Goal: find among 11 crystals of four elements one with a band gap of 6.9 eV within 0.1 eV. Candidates are calculated one after another using HSE06@PBE in GPAW. Before these calculations, the geometries were relaxed with PBEsol.

Candidates and their known mean atomic mass:

```
candidate          mean atomic mass (u)
K3Na3Sb2O8 (P2)                      35
LiLa4AuO8 (Cmmm)                     63
AlGaB2O6 (R-3)                       21
ZrSn2Pb3O9 (Pmm2)                    73
KSn2BiO6 (P4/mmm)                    58
SiGe2SnO8 (C2/m)                     35
Al2GaIn2P5 (C2)                      51
GaAgSeS (Cc)                         72
Bi2Sb2Te5S (Cm)                     133
Cs2CdS2O6 (R-3m)                     49
Zr2HfSnS8 (I-4)                      61
```

The search relies on earlier results for crystals of four elements. In these, the band gap is mostly smaller where the mean atomic mass is higher.

The search starts with Cs2CdS2O6, which gives 5.0 eV. That is too low. Next comes a crystal with a lower mean atomic mass: AlGaB2O6, at 21 u. It gives 6.9 eV. This crystal fits. The search is complete after two runs.